# Finding the strain along [001] under uniaxial stress that gives Si5Ge3Sn2 (Cm) a set mean nearest-neighbour distance

We calculate the mean nearest-neighbour distance of Si5Ge3Sn2 (Cm) with PBEsol in GPAW at several values of the strain along [001] under uniaxial stress until it equals 2.4338 Å within 0.0010 Å. Runs can be made at -1.5, -0.75, 0, +0.75 and +1.5 % only.

Start at +0.75 %, which gives 2.4289 Å. Because stretching a crystal usually moves its atoms apart, a value that is too low calls for +1.5 %. Result: 2.4332 Å. The result is close enough to 2.4338 Å, so the search is complete after two runs.